Which of the crystals of space group Immm reaches the wanted volume per atom?

This page follows a search among 12 crystals of space group Immm for a volume per atom of 12.8 Å³, within 0.3 Å³. Each candidate gets its own LAK calculation in VASP 6.6.1. The table lists the mean atomic mass of each candidate, which is already known.

| candidate | mean atomic mass (u) |
|---|---|
| Zr2NbO6 | 41.3 |
| VMo3 | 84.7 |
| ScGa2N3 | 37.7 |
| Ca2PdO3 | 39.1 |
| NbMo3 | 95.2 |
| Y2ScN3 | 44.1 |
| Li2PdO2 | 30.5 |
| HfTiSi2O8 | 34.2 |
| ZrHfSi2O8 | 37.8 |
| CuBiO2 | 76.1 |
| HfSiSn2O8 | 47.7 |
| CoNi2Si6 | 38.3 |

Earlier results for crystals of space group Immm show that those with a higher mean atomic mass mostly have a larger volume per atom. We use this to guide the choice.

Our first calculation, for NbMo3, yields 16.9 Å³. Since the value is too high, we try CuBiO2, which has a lower mean atomic mass (76.1 u). It gives 17.4 Å³. Contrary to the rule of thumb, the value for CuBiO2 lies further off, so the mean atomic mass is not the whole story. Since the value is too high, we try Ca2PdO3, which has a lower mean atomic mass (39.1 u). It gives 13.6 Å³. A straight line through the last two results puts the target at a mean atomic mass of about 31.3 u. Of the crystals left, Li2PdO2 comes nearest, with 30.5 u. It gives 10.7 Å³. From the last two points, a straight line gave about 36.7 u for the mean atomic mass at the target. ScGa2N3, with 37.7 u, was nearest among those left and gave 10.4 Å³. ScGa2N3 moves the result away from the target, which shows the limits of the mean atomic mass as a guide. Since the value is too low, we try CoNi2Si6, which has a higher mean atomic mass (38.3 u). It gives 12.9 Å³. This crystal meets the target of 12.8 Å³, so the search ends after six runs.